Search among 12 crystals that contain zinc for a density of 5.809 g/cm³, within 0.050 g/cm³. Each candidate is calculated separately with WC, using SIESTA 5.4.2.

The mean atomic mass is already known for each candidate and is listed below.

| candidate | structure | mean atomic mass (u) |
|---|---|---|
| Cu2ZnSnSe4 | I-42m | 78.38 |
| ZnSe | zinc blende | 72.18 |
| Zn8Se3S5 | P3m1 | 57.52 |
| Na2ZnHgH6 | Fm-3m | 31.80 |
| CaZn3O4 | Amm2 | 37.53 |
| ZnCd5Te6 | R3 | 116.09 |
| ZnSiO3 | R32 | 28.29 |
| Y3ZnTlP4 | P-43m | 73.37 |
| ZnGeO2 | Pmc2_1 | 42.50 |
| ZnCd3Se4 | P3m1 | 89.81 |
| ZnHgS2 | P6_3mc | 82.52 |
| ZnGeAs2 | I-42d | 71.96 |

Within crystals that contain zinc, earlier results show that candidates with a higher mean atomic mass mostly have a higher density. The next candidate is chosen accordingly.

1. First candidate: CaZn3O4, with 4.636 g/cm³.
2. Too low, so a higher mean atomic mass is chosen: ZnCd3Se4, at 89.81 u. Result: 5.457 g/cm³.
3. A straight line through the last two results puts the target at a mean atomic mass of about 112.22 u. Of the remaining candidates, ZnCd5Te6 comes nearest (116.09 u). It gives 5.776 g/cm³.

This is the crystal that was looked for. The search took three runs.